# Tuning the lattice parameter c of Be4I5Br3 (P1) by pressure

Search over pressure for Be4I5Br3 (P1). Goal: lattice parameter c = 8.22 Å within 0.01 Å. Runs: r2SCAN+D3(BJ), GPAW. Runs are available only at 0, 0.5, 1 and 1.5 GPa.

First run at 0 GPa gives 8.35 Å.

1 GPa was chosen next because pressure usually shortens the lattice parameters and the value so far is too high. It gives 8.13 Å.

A line through the last two results gives about 0.59 GPa. Nearest setting is 0.5 GPa, result 8.22 Å.

The result is close enough to 8.22 Å. Search ends.